Runs with r2SCAN in GPAW 26.7.0 are made on 13 crystals that contain arsenic, one candidate at a time, to find one with a transverse speed of sound of 4.144 km/s to within 0.080 km/s.

The mean nearest-neighbour distance of each candidate is known from earlier calculations:

| candidate | structure | mean nearest-neighbour distance (Å) |
|---|---|---|
| Al3CuAs2Te2 | P-4m2 | 2.508 |
| KMnAs | P4/nmm | 2.853 |
| Al3AsP2 | Imm2 | 2.386 |
| BAs | zinc blende | 2.072 |
| BaCd2As2 | P-3m1 | 2.866 |
| Be2SiGeAs4 | I-4 | 2.294 |
| Al2BiAs | P3m1 | 2.559 |
| AlAs | zinc blende | 2.461 |
| Al3CuAs2Se2 | P-4m2 | 2.435 |
| AlIn2As3 | P3m1 | 2.544 |
| AlGa5As6 | P3m1 | 2.458 |
| Cs2AgAsBr6 | Fm-3m | 2.926 |
| Al2AsP | P-6m2 | 2.563 |

Among crystals that contain arsenic, a larger mean nearest-neighbour distance has mostly gone with a lower transverse speed of sound in earlier results. The search uses this as a guide.

The first candidate is Al2AsP, and its transverse speed of sound comes out as 3.168 km/s.

Too low. Moving to a smaller mean nearest-neighbour distance, we try Al3AsP2 (2.386 Å), which gives 4.172 km/s.

That is the one. Two runs in all.